We run the unnamed code with BLYP on Ga (fcc) and change the volume per atom until the pressure lands on -0.2 GPa, within 0.4 GPa. The settings we can actually compute are 19.019, 19.884, 20.748, 21.613, 23.342 and 24.206 Å³, and that is the full list.

Running first at 24.206 Å³, we get -2.6 GPa.

Right now we are too low. Here the physics helps: a smaller volume means a higher pressure. That points us to 23.342 Å³, which gives -1.9 GPa.

A straight line through the last two runs hits the target at about 21.24 Å³. The nearest setting we can use is 21.613 Å³, and it gives 0.0 GPa.

Close enough: the result sits within the tolerance, so the search ends here.

Below, the runs appear in the order we made them, each one as described above.

| volume per atom (Å³) | pressure (GPa) |
|---|---|
| 24.206 | -2.6 |
| 23.342 | -1.9 |
| 21.613 | 0.0 |